A search was made for the pressure at which the minimum direct gap of KCl (rock salt) equals 6.47 eV to within 0.05 eV, using HSE06 as implemented in PySCF. The underlying structures are those obtained from an earlier relaxation with r2SCAN. Calculations are available only at 0, 2, 4 and 8 GPa, so the search is confined to these settings.

Starting at 4 GPa, the calculation gives 7.03 eV. The result lies above the target. To find out which way to go, a further run at 0 GPa was performed, which gives 6.46 eV. That result falls within the tolerance, which brought the search to an end. Interpolated between the runs, the setting for exactly 6.47 eV lies at about 0.07 GPa.